Question: at which biaxial strain in the (001) plane does the effective hole mass of YSc2InN4 (Pmm2) reach 0.472 mₑ, within 0.002 mₑ? Calculations with PBEsol in Quantum ESPRESSO are used to answer it. Only the settings -2, -1, 0, +1 and +2 % are accessible to the calculations.

The first run, at 0 %, gives 0.411 mₑ. The result falls short of the target, and one run gives no direction. The second run, at +1 %, yields 0.372 mₑ. The last two runs define a straight line that meets the target at about −1.6 %. At −2 %, the nearest setting available, the result is 0.473 mₑ. The value is within the tolerance. The search ends.